The share of C replaced by Ge is sought at which SiC (zinc blende) has a mean nearest-neighbour distance of 2.394 Å, with a tolerance of 0.030 Å. Calculations with HSE06 in the unnamed plane-wave code decide the question. The set of permitted settings is restricted to 0, 25, 50, 75 and 100 %.

A first calculation at 0 % returns 1.883 Å. An extreme setting was used first and gave a value below the target. The search is thus confined to the settings on the opposite side, of which 25 % is taken next. It yields 1.992 Å. Since the value approached the target without reaching it, the setting is moved further, to 50 %, giving 2.073 Å. The change was in the correct direction but too small. Continuing to 75 % gives 2.148 Å. The last step moved in the right direction but not far enough, so the next run is at 100 %, further on. It gives 2.404 Å. The result lies within the tolerance, so the search ends here. Exact 2.394 Å: about 99.0 %, by interpolation between runs.